For GaAs (zinc blende), we search for the pressure that gives a lattice thermal conductivity at 300 K of 40.2 W/(m K) within 0.2 W/(m K), calculating each setting with PBEsol in VASP. Keep in mind that calculations are available only at 0, 0.5, 1, 1.5 and 2 GPa, so the answer has to be one of these settings.

The first run, at 2 GPa, gives 41.3 W/(m K).

Result of the first run, at an extreme setting: too high. Settings on one side are therefore excluded, and 1.5 GPa is run next. It gives 40.5 W/(m K).

We moved in the right direction but fell short, so the next run is at 0.5 GPa, further on. It gives 38.6 W/(m K).

With the target bracketed by 0.5 GPa and 1.5 GPa, we choose 1 GPa between them and get 39.6 W/(m K).

No setting meets the tolerance. The target of 40.2 W/(m K) lies between the results for 1 GPa and 1.5 GPa, which are neighbouring settings, but neither result is close enough. The closer of the two is 1.5 GPa, with 40.5 W/(m K). A straight line between the two results reaches 40.2 W/(m K) at about 1.33 GPa.

To close, the table shows all runs in the order in which they were made.

```
pressure (GPa)  lattice thermal conductivity at 300 K (W/(m K))
2                                                          41.3
1.5                                                        40.5
0.5                                                        38.6
1                                                          39.6
```